### Locating the biaxial strain in the (0001) plane at which MoN (P6_3/mmc) reaches a target density

Calculations with PBEsol in VASP determine at which biaxial strain in the (0001) plane the density of MoN (P6_3/mmc) comes to 9.422 g/cm³ within 0.030 g/cm³. The available settings are limited to -2, -1, 0, +1 and +2 %.

The first run, at 0 %, gives 9.291 g/cm³. The current value is too low. Since stretching a crystal usually lowers its density, the next run uses −2 % and gives 9.570 g/cm³.

A linear estimate from the last two runs places the target near −0.9 %. We run the closest available setting, −1 %, and obtain 9.430 g/cm³. This value is within the tolerance, which ends the search.